At which pressure does the mean nearest-neighbour distance of Cu (fcc) reach 2.4996 Å, within 0.0010 Å? This section answers the question with PBEsol calculations in the unnamed code. Calculations are available only at 0, 1.5, 3 and 4.5 GPa.

The search starts at 0 GPa, where the result is 2.5203 Å. It is known that pressure usually brings the atoms closer together. Given a result that is too high, the search continued with 3 GPa, which gave 2.5060 Å. A straight line through the last two runs reaches the target at about 4.3 GPa. The nearest available setting is 4.5 GPa, which gives 2.4993 Å. The value falls within the tolerance, which ends the search after three runs.

Every run mentioned above appears in the following table, ordered as the runs were carried out.

```
pressure (GPa),mean nearest-neighbour distance (Å)
0,2.5203
3,2.5060
4.5,2.4993
```